The biaxial strain in the (0001) plane required for the mean nearest-neighbour distance of FeNiPt (P3m1) to reach 2.525 Å, within a tolerance of 0.001 Å, is located by a series of optB86b-vdW runs in VASP. Calculations were restricted to 0, +1, +2 and +3 %.

The first run, at 0 %, gives 2.528 Å.
The value from the first run at an extreme setting was found to be too high, which left settings on one side only. +2 % was taken next and gave 2.520 Å.
The target is estimated at roughly +0.8 % by a straight line through the last two points. The calculation is performed at the nearest available setting, +1 %, giving 2.523 Å.
No setting meets the tolerance. The neighbouring settings 0 % and +1 % give results either side of the target of 2.525 Å, but neither lies close enough. The nearer is +1 %, with 2.523 Å, and a straight line between the two results reaches 2.525 Å at about +0.6 %.